**Minimum direct gap of GaInO3 (C2/m) as a function of biaxial strain in the (001) plane**

For GaInO3 (C2/m), the biaxial strain in the (001) plane is sought at which the minimum direct gap equals 1.749 eV, with a tolerance of 0.020 eV. The values are obtained from calculations with PBEsol in VASP. For this purpose, computations are limited to the values -1.6, -0.8, 0, +0.8 and +1.6 %.

The first run, at 0 %, gives 1.643 eV. The result lies below the target. Since one run alone does not show which way to go, a further calculation follows at −1.6 %. It yields 1.843 eV. According to a linear estimate from the last two runs, the target lies at about −0.85 %. The calculation is carried out at −0.8 %, the nearest available setting, and produces 1.746 eV. The value falls within the accepted tolerance, which brings the search to an end after three runs.